Adjusting the biaxial strain in the (0001) plane to obtain a chosen mean nearest-neighbour distance for GaP (R-3m)

At which biaxial strain in the (0001) plane does the mean nearest-neighbour distance of GaP (R-3m) come to 2.3367 Å, within 0.0020 Å? This question is answered here with PBE calculations in CP2K 2026.2. Only the settings 0, +1.2, +2.4 and +3.6 % were available for the runs.

At 0 %, the first calculation gives 2.3144 Å. Physics gives a clear hint here: stretching a crystal usually moves its atoms apart. With the value too low, the next setting to try was +2.4 %, and it produced 2.3374 Å. Since this result lies within the tolerance, the search was complete after two runs.